To find a crystal among 11 crystals that contain chlorine whose volume per atom equals 28.38 Å³ within 0.70 Å³, we calculated the volume per atom candidate by candidate using PBEsol in VASP 6.6.1.

The table below gives the known mean atomic mass for every candidate.

```
candidate	mean atomic mass (u)
BaMgAsCl (P4/nmm)	68.0
CsCl (zinc blende)	84.2
K2PdCl4 (I4/mmm)	46.6
KClO3 (P2_1/m)	24.5
Cs2NaLaBr2Cl4 (I4/mmm)	72.9
Li3AgCl4 (Pm-3m)	33.8
Pr2MnN2Cl2 (I4/mmm)	62.2
CsLaAsCl (R3m)	95.5
SrPCl (I4mm)	51.3
LiTaNCl (P-6m2)	59.3
CsRbAgSbCl6 (F-43m)	66.1
```

The choice of candidates was guided by earlier results for crystals that contain chlorine, in which a higher mean atomic mass mostly goes together with a larger volume per atom.

The search started with CsCl, whose volume per atom comes out as 56.22 Å³. This is above the target, so we turned to a crystal with a lower mean atomic mass, namely Li3AgCl4 (33.8 u), which gives 18.02 Å³. A straight line through the last two results puts the target at a mean atomic mass of about 47.5 u. Of those left, K2PdCl4 comes nearest (46.6 u), and it gives 26.13 Å³. Going by a linear estimate through the last two results, the target lies at a mean atomic mass near 50.2 u. Among the remaining crystals, SrPCl is closest with 51.3 u, and it gives 28.44 Å³. This crystal is therefore the one sought, and the search ended after four runs.